# Setting the pressure of NaF (zinc blende) through the volume per atom

Using r2SCAN in the unnamed code, I looked for the volume per atom that brings the pressure of NaF (zinc blende) to -0.6 GPa, to within 0.2 GPa. I should say that runs are possible at 15.245, 15.732, 16.219, 16.705 and 17.191 Å³ and at nothing in between.

I started at 16.219 Å³, which gave 0.0 GPa. The value so far is too high. Since a smaller volume means a higher pressure, the next setting belongs on the side that corrects this, so I tried 16.705 Å³, which gives -1.0 GPa. The search ends without a setting that meets the tolerance. The target of -0.6 GPa falls between the results for 16.219 Å³ and 16.705 Å³, which are neighbours among the available settings, yet neither is close enough. The nearer one is 16.705 Å³, with -1.0 GPa, and a straight line between the two results reaches the target at about 16.51 Å³.